At which biaxial strain in the (100) plane does the mean nearest-neighbour distance of Ga3InN4 (Cm) reach 1.959 Å, within 0.003 Å? Calculations with PBEsol in VASP answer this. Only the values -3, -1.5, 0, +1.5 and +3 % can be sampled in the calculations.

The first run, at 0 %, gives 1.967 Å. The value so far is too high. We know that stretching a crystal usually moves its atoms apart. The next run therefore used -1.5 %. It gave 1.953 Å. The search stops here with no result within the tolerance. The neighbouring settings -1.5 % and 0 % bracket the target of 1.959 Å. The closer one is -1.5 %, at 1.953 Å. A linear estimate between them puts the target at about -0.9 %.